This search looks for the pressure that brings the volume per atom of InSe (P6_3/mmc) to 27.93 Å³, to within 0.09 Å³, using r2SCAN+D3(BJ) in VASP. Runs are available at 0, 0.5, 1 and 2 GPa and at no other settings.

To begin with, a run at 0.5 GPa gives 29.15 Å³.
It is known that pressure lowers the volume per atom. Since the value found so far is too high, the search shifts accordingly to 1 GPa, where the result is 28.70 Å³.
Fitting a straight line to the last two points puts the target near 1.86 GPa. At 2 GPa, the nearest setting available, the result is 27.95 Å³.
This is within the tolerance of the target value, so no further runs are needed.